This search aims to identify, among 10 point defects in crystals that contain tungsten, one whose change in volume per atom equals −1.024 % within 0.200 %. The change in volume per atom of each candidate is computed individually with r2SCAN+D3(BJ) in VASP. Values of the distance to the site's neighbours from earlier calculations are available for all candidates and are collected below.

| candidate | crystal structure | defect | mean distance to neighbours (Å) |
|---|---|---|---|
| W3MoSe4S4 | Pm | Cl-doped, cell of 24 atoms | 2.520 |
| TaWSeS3 | P3m1 | 5.56% Sb | 2.887 |
| W3MoTe2Se6 | Pmm2 | Sb-doped, cell of 24 atoms | 2.753 |
| WMo3Te8 | Pm | Se-doped, cell of 24 atoms | 2.525 |
| W2Te2SeS | P3m1 | Bi-doped, cell of 24 atoms | 2.855 |
| W3MoTe8 | Pm | 12.5% Br | 2.782 |
| WMo3Se2S6 | Pmm2 | Bi-doped, cell of 24 atoms | 2.861 |
| Nb2WMoS8 | Pmm2 | 25% Bi | 2.650 |
| TaWTe2Se2 | P3m1 | P-doped, cell of 24 atoms | 2.436 |
| W2SeS3 | Cm | P-doped, cell of 36 atoms | 2.416 |

The choice of the next candidate is guided by earlier results for point defects in crystals that contain tungsten, in which a larger distance to the site's neighbours is mostly accompanied by a larger change in volume per atom.

1. The search starts with Bi-doped WMo3Se2S6, for which the calculation gives 2.700 %.
2. To bring the result down, a candidate with a smaller distance to the site's neighbours is needed. The next calculation is for P-doped TaWTe2Se2, with a distance to the site's neighbours of 2.436 Å, and gives −1.547 %.
3. The straight line defined by the two most recent results reaches the target at a distance to the site's neighbours near 2.488 Å. Accordingly, Cl-doped W3MoSe4S4 is calculated next, its distance to the site's neighbours of 2.520 Å being the closest among those left. The result is −0.104 %.

The search is concluded without a match. On the basis of the results so far and the rule guiding the search, the desired crystal should have a distance to the site's neighbours between 2.436 Å and 2.520 Å, yet none of the untried candidates falls within that interval. The closest result was that of P-doped TaWTe2Se2, at −1.547 %.